At which pressure does the band gap of BeSe (zinc blende) reach 3.511 eV, within 0.020 eV? I answer this question with G0W0@PBE calculations in VASP. The crystal structures used here had already been relaxed with PBEsol. For this question, I am limited to 0, 4, 8 and 12 GPa.

The first run, at 12 GPa, gives 3.404 eV.

My first run used a setting at the end of the range, and its value came out too low. Only settings on one side remain, so I try 4 GPa next, which gives 3.615 eV.

From the last two runs, a straight line suggests about 7.9 GPa. I take 8 GPa, the nearest available setting, which gives 3.506 eV.

This is within the tolerance, so the search ends here.

The table below lists all the runs I have just described, in the order in which I made them.

```
pressure (GPa),band gap (eV)
12,3.404
4,3.615
8,3.506
```